At which biaxial strain in the (010) plane does the band gap of AlGa5As3P3 (Pm) reach 2.17 eV, within 0.04 eV? This is answered by calculations with PBE0@PBE in GPAW. Before these calculations, the crystal structures had been relaxed with PBE. We can perform runs at 0, +1.2, +2.4 and +3.6 %, but at no other settings.

Starting at +3.6 %, the result is 1.68 eV. At the outer end of the range, the first run fell short of the target. This leaves one direction open, and the protocol continues with +1.2 %. The value obtained there is 2.20 eV. The deviation from the target is now within the tolerance. The search therefore ends after two runs. Between the runs, an interpolation places the exact value of 2.17 eV near +1.34 %.